The goal is a band gap of 1.48 eV, within 0.06 eV. There are 11 crystals of space group P3m1 to choose from, and each is calculated with r2SCAN+D3(BJ) in VASP only when needed. Structures were not relaxed with the method used here but earlier, with r2SCAN.

The mean atomic mass of each candidate is already known and is listed below:

| candidate | mean atomic mass (u) |
|---|---|
| Al2SbP | 51.67 |
| CuAuSn2 | 124.48 |
| Zn6TeSe3S2 | 68.41 |
| Ga2InAs2P | 72.51 |
| MgZnO2 | 30.42 |
| Zn5PbTe6 | 108.31 |
| Al4SbAs2P | 51.31 |
| InBSb2 | 92.29 |
| In5Cu6Ag | 88.60 |
| SiC7 | 14.02 |
| AlIn2SbP2 | 73.39 |

Earlier results for crystals of space group P3m1 show that those with a higher mean atomic mass mostly have a smaller band gap, and this guides the choice.

1. As a first candidate, CuAuSn2 gives 0.00 eV.
2. With the value below the target, Al2SbP is chosen for its lower mean atomic mass of 51.67 u. It yields 0.73 eV.
3. Too low. A lower mean atomic mass is needed, so SiC7 (14.02 u) is next, giving 1.52 eV.

SiC7 meets the target of 1.48 eV with 1.52 eV, after three runs.